At what biaxial strain in the (001) plane does ZnTe (zinc blende) reach a volume per atom of 27.226 Å³, within 0.020 Å³? Calculations with bond-order in LAMMPS can answer that, as follows. Of all the settings one might want, only -0.8, 0, +0.8 and +1.6 % can actually be computed.

I started at 0 %, which gives 27.389 Å³. Here it helps to recall that stretching a crystal usually gives it more volume. The value is currently too high, so the next run uses -0.8 % and gives 27.220 Å³. That counts as a match for the target, and the search is finished after two runs.